### Finding the strain along [110] under uniaxial stress at which SrC2 (I4/mmm) reaches the wanted uniaxial stress

At which strain along [110] under uniaxial stress does the uniaxial stress of SrC2 (I4/mmm) come to 1.362 GPa, within 0.200 GPa? We answer this with PBE calculations in CP2K. Runs are possible only at -2, -1, +1 and +2 %.

The first run, at +1 %, gives 0.781 GPa. So far the result is too low, and more stretching needs more tensile stress. The search therefore moves to +2 %, giving 1.472 GPa. This is close enough to the target, and the search ends after two runs.